The question is which of 14 crystals that contain scandium reaches a band gap of 1.329 eV, to within 0.100 eV. Each candidate is calculated in turn using PBE in FLEUR MaX-R8.1. Before these calculations, the structures were relaxed with a different method, PBEsol.

The mean atomic mass is already known for each candidate and is listed in the table below.

| candidate | mean atomic mass (u) |
|---|---|
| Sc2NbVAl4Sb4 (C222) | 69 |
| ScVMnCo (P4mm) | 52 |
| Sc5Al2N7 (C2/m) | 27 |
| La2ScAlO6 (Fm-3m) | 45 |
| ScGaInN3 (P3m1) | 45 |
| ScAl2N3 (P3m1) | 23 |
| LaScPbO4 (I4mm) | 65 |
| Sc2TiRu3 (P-3m1) | 73 |
| Y2ScAlN4 (P2/m) | 38 |
| ScAgS2 (R3m) | 54 |
| Sc2Al2InN5 (R3m) | 33 |
| ScNbFeRu (P4mm) | 74 |
| Sc2GaInN4 (I4/mmm) | 41 |
| Sc3AlInN5 (Cm) | 35 |

The choice was guided by earlier results for crystals that contain scandium, among which those with a higher mean atomic mass mostly have a smaller band gap.

The first candidate is Sc3AlInN5, and its band gap comes out as 1.173 eV. This is too low, so a crystal with a lower mean atomic mass is next: Sc2Al2InN5, whose mean atomic mass is 33 u. It gives 1.266 eV. This crystal meets the target within the tolerance, which ended the search after two runs.